Among 10 crystals that contain aluminium, which one comes to a band gap of 1.966 eV, within 0.080 eV? To find out, PBE calculations are run in GPAW 26.7.0, one crystal at a time. From previous calculations, the mean nearest-neighbour distances of the candidates are:

| candidate | structure | mean nearest-neighbour distance (Å) |
|---|---|---|
| AlCo2Ag | P-6m2 | 2.535 |
| ZrAl2PbO6 | P4/mmm | 2.007 |
| AlGa2As2P | P1 | 2.438 |
| MgZrAl2O6 | P4/mmm | 1.973 |
| TaAlCoRu | P4mm | 2.619 |
| Al3NiAg | P3m1 | 2.468 |
| Y2AlInO6 | R3 | 2.042 |
| ScAlIn2 | P4/mmm | 3.098 |
| Al2GaSbAs2 | Cm | 2.518 |
| Zr4Al3 | P6/mmm | 2.796 |

Among crystals that contain aluminium, a larger mean nearest-neighbour distance has mostly gone with a smaller band gap in earlier results. The search uses this to pick candidates.

The first candidate is TaAlCoRu, with a band gap of 0.000 eV. Too low, so a smaller mean nearest-neighbour distance is wanted next. ZrAl2PbO6, with 2.007 Å, gives 1.886 eV. Since this lies within the tolerance, the search ends with this crystal.